# Selecting from films that contain yttrium by electron affinity

Using PBE in SIESTA, we calculate the electron affinity of one candidate after another from 8 films that contain yttrium until one comes within 0.1 eV of 2.0 eV.

Earlier calculations give the mean nearest-neighbour distance for every candidate, as set out in the following table.

| candidate | crystal structure | film | mean nearest-neighbour distance (Å) |
|---|---|---|---|
| YOF(0001) | R-3m | 6.3 Å | 2.31 |
| YF3(10-10) | P-3m1 | 6.8 Å | 2.22 |
| YScN2(11-20) | – | 8 Å, Sc at the surface | 2.15 |
| Y2ScBiN4(11-20) | – | 8 Å, Bi at the surface | 2.21 |
| Y2ScGaN4(11-20) | – | 8 Å, Ga at the surface | 2.06 |
| YScO3(11-20) | P3m1 | 3.5 Å | 2.02 |
| Y2ScAlN4(11-20) | – | 8 Å, Al at the surface | 2.02 |
| LaYCu2O4(11-20) | – | 8 Å, Y at the surface | 1.94 |

Among films that contain yttrium, a larger mean nearest-neighbour distance has mostly gone together with a smaller electron affinity in earlier results, and this is used to choose among the candidates.

The search begins with YF3(10-10), for which the calculation gives 1.5 eV. The result is below the target. We therefore move to a smaller mean nearest-neighbour distance and take YScO3(11-20) (2.02 Å), which gives 1.5 eV. Since the value falls short of the target, the next candidate should have a smaller mean nearest-neighbour distance. This is LaYCu2O4(11-20), at 1.94 Å, which yields 2.0 eV. This is the crystal that was sought, so the search stops after three runs.